Minimum direct gap of GeO2 (rutile) as a function of biaxial strain in the (001) plane

We look for the biaxial strain in the (001) plane at which GeO2 (rutile) has a minimum direct gap of 0.75 eV. A deviation of up to 0.02 eV is accepted. Each run is a PBEsol calculation with SIESTA 5.4.2. Only the settings -1.5, 0, +1.5 and +3 % are available for runs.

The first run, at 0 %, gives 0.93 eV. We are above the target. With one point the direction is unclear, so the next run is at +1.5 %. It yields 0.82 eV.

A linear estimate from the last two points puts the target near +2.5 %. We run +3 %, the closest setting. It gives 0.74 eV. This value is close enough to the target of 0.75 eV. The search took three runs.